**Strain along [0001] under uniaxial stress and the uniaxial stress of B2SbAs (R3m)**

At which strain along [0001] under uniaxial stress does the uniaxial stress of B2SbAs (R3m) reach 5.2 GPa, within 0.5 GPa? Calculations with PBE in CP2K 2026.2 answer this. We can compute results at -2, -1, +1 and +2 %, and at no other setting.

We start at -2 %. The result is -5.4 GPa. A value that is too low calls for a change of setting. Since more stretching needs more tensile stress, the change went toward -1 %. This gave -2.7 GPa. A linear estimate from the last two runs points to about +1.9 %. We run the closest setting, +2 %, and get 5.0 GPa. This meets the target of 5.2 GPa within the tolerance. The search ends after three runs.